This part of the report searches for the share of Hf replaced by Zr that gives HfO2 (P4_2/nmc) a refractive index at 589 nm with excitons of 2.25, within 0.01, based on calculations with HSE06+BSE in VASP. Before these calculations, the structures of the crystals had been relaxed with a different method, r2SCAN. Only the settings 0, 25, 50, 75 and 100 % were available for the runs.

I started with a run at 100 %, which gives 2.31. Run one used an end setting and came out too high. That leaves settings on one side only. Next is 75 %, which gives 2.29.

According to a straight line through the last two points, the target lies at about 25 %. The nearest setting that can be used is 25 %, which gives 2.25. As this falls within the allowed deviation from 2.25, the search stopped here, having taken three runs in total.